Reaching a wanted mean nearest-neighbour distance in TiRe2Mo (Heusler): a scan of the biaxial strain in the (110) plane

Using SCAN in VASP, we search for the biaxial strain in the (110) plane that gives TiRe2Mo (Heusler) a mean nearest-neighbour distance of 2.6289 Å, within 0.0040 Å. At settings other than -3, -2, -1 and 0 %, no runs could be done.

We start at 0 %, which gives 2.6815 Å. Up to this point the value was too high. It is known that stretching a crystal usually moves its atoms apart, so the search moved to -1 % and obtained 2.6545 Å. A linear estimate based on the last two runs points to about -1.9 %. We therefore run at -2 %, the closest available setting, and obtain 2.6274 Å. The difference from the target is within the tolerance, and the search was complete after three runs.